At which strain along [11-20] under uniaxial stress does Ga2Tl2TeSe3 (P3m1) have a transverse strain of 0.298 %? Tolerance 0.060 %. Runs use PET-MAD-S 1.6+D3(BJ) in UPET. We can compute at -2.4, -1.2, +1.2 and +2.4 % and at no other settings.

Initial setting -2.4 %. Got 0.598 %. So far the value is too high. We know that a crystal that is stretched in one direction usually shrinks across it. That points to +1.2 %, which gives -0.333 %. A line through the last two points hits the target near -1.2 %. Closest option is -1.2 %. Got 0.295 %. The result is within the tolerance. The search is finished after three runs.